Selecting from crystals that contain aluminium by minimum direct gap

This search covers 9 crystals that contain aluminium. We seek a minimum direct gap of 0.82 eV within 0.10 eV. Each candidate is calculated in turn with PW91 in VASP. The structures come from an earlier relaxation with PBE.

We already know the mean atomic mass of all candidates. The table shows it.

| candidate | structure | mean atomic mass (u) |
|---|---|---|
| GaAlAs2 | Pmn2_1 | 61.6 |
| Al3InO6 | Cm | 29.2 |
| Ga3AlAs4 | Cm | 67.0 |
| Sc5AlN6 | C2/m | 28.0 |
| YAl2InO6 | R32 | 35.4 |
| AlInP2 | R3m | 50.9 |
| LiAlO2 | R-3m | 16.5 |
| Al3SbAs2 | Imm2 | 58.8 |
| Al2GaInP4 | P-4m2 | 45.3 |

For crystals that contain aluminium, mean atomic mass and minimum direct gap mostly move in opposite directions in earlier results. A higher mean atomic mass therefore suggests a smaller minimum direct gap. First, YAl2InO6: the minimum direct gap is 2.24 eV. Since the value is too high, we try AlInP2. Its mean atomic mass of 50.9 u is higher. The result is 1.18 eV. The last two results suggest, by a linear estimate, a mean atomic mass of about 56.2 u. Al3SbAs2 is closest among those left, at 58.8 u. It yields 1.17 eV. Too high, so a crystal with a higher mean atomic mass is tried: GaAlAs2, at 61.6 u, which gives 0.86 eV. This crystal is the one sought, and the search stops.